The task: among 9 crystals of space group P3m1 that contain nitrogen, find one with an electronic permittivity of 7.61, give or take 0.20. Each candidate is calculated separately with PBE, using Quantum ESPRESSO.

The table below lists the band gap of each candidate, known from earlier calculations.

| candidate | band gap (eV) |
|---|---|
| Al3InN4 | 1.3 |
| YAl3N4 | 2.3 |
| ScBN2 | 2.1 |
| Ga3AlN4 | 2.2 |
| YScAlN3 | 0.4 |
| YScInN3 | 1.2 |
| ScGaInN3 | 1.5 |
| YScGaN3 | 0.9 |
| YScN2 | 1.4 |

Among crystals of space group P3m1 that contain nitrogen, a larger band gap has mostly gone with a lower electronic permittivity in earlier results, which tells us where to look. We start with YAl3N4, which gives 5.68. Since the result is too low, ScGaInN3 comes next. Its band gap of 1.5 eV is smaller. The calculation gives 9.66. A linear estimate from the last two results suggests a band gap of roughly 1.9 eV. We take ScBN2, whose band gap of 2.1 eV is nearest, and get 7.54. This crystal meets the target, and we have found it after three runs.